Question: which of 13 crystals of two elements reaches a band gap of 3.6 eV, within 0.2 eV? I compute candidates one by one using HSE06 in VASP 6.6.1. The crystal structures were relaxed beforehand with PBEsol. The table shows the mean atomic mass, which is known for all candidates.

\begin{tabular}{lrr}
\hline
candidate & structure & mean atomic mass (u) \\
\hline
VH & rock salt & 25.98 \\
TiF2 & fluorite & 28.62 \\
HgO & I4/mmm & 108.29 \\
ScRh & CsCl type & 73.93 \\
InSb & P4/nmm & 118.29 \\
MgSe & zinc blende & 51.64 \\
HgTe & wurtzite & 164.09 \\
BeSe & wurtzite & 43.99 \\
AgCl & rock salt & 71.66 \\
K2O & antifluorite & 31.40 \\
Li2O & Pn-3m & 9.96 \\
B6P & R-3m & 13.69 \\
Si3Ge4 & R3m & 53.54 \\
\hline
\end{tabular}

Earlier results for crystals of two elements show that those with a higher mean atomic mass mostly have a smaller band gap. I use this to guide the choice.

I start with ScRh, which gives 0.0 eV. Below the target, so the next candidate should have a lower mean atomic mass. Li2O, at 9.96 u, gives 4.2 eV. A straight line through the last two results puts the target at a mean atomic mass of about 19.10 u. Of those left, B6P comes nearest (13.69 u), and it gives 3.5 eV. The result is close enough to 3.6 eV. I take this crystal as the answer.